**The work function of VBrO (single layer) as a function of biaxial strain in its plane**

At what biaxial strain in its plane would the work function of VBrO (single layer) reach 5.207 eV, within 0.010 eV? Calculations with PBEsol in Quantum ESPRESSO 7.5 were used to find out. Only a fixed set of settings was available for the simulations: 0, +1, +2 and +4 %.

The initial run was made at 0 % and gave 4.934 eV. The first run had used the setting at one end of the range, and its value came out too low. That left only settings on one side, so the next run used +1 %, which gave 5.003 eV. The last two runs, joined by a straight line, pointed to roughly +4.0 %. At +4 %, the closest setting on offer, the result was 5.202 eV. The value was within the tolerance of the target, which ended the search after three runs.